**Pressure as a means to set the minimum optical phonon frequency of GeTe (R3m)**

The question is at which pressure the minimum optical phonon frequency of GeTe (R3m) reaches 67.3 cm⁻¹, within 0.8 cm⁻¹. Calculations with PBEsol in VASP 6.6.1 answer it. The calculations cover only the settings 0, 1.5, 3 and 4.5 GPa.

At 3 GPa, the first run gives 65.6 cm⁻¹.

This is too low. One run does not show which way to go. So a second run is made at 4.5 GPa. It gives 62.1 cm⁻¹.

This step went in the wrong direction. A run on the other side, at 0 GPa, gives 73.7 cm⁻¹.

Since the target lies between the values at 0 GPa and 3 GPa, the next run is at 1.5 GPa. This gives 69.6 cm⁻¹.

No setting meets the target of 67.3 cm⁻¹. It lies between the results for 1.5 GPa and 3 GPa, which are neighbours. Both miss the tolerance. The nearest result is 65.6 cm⁻¹, from 3 GPa. Linear interpolation puts the target at about 2.4 GPa.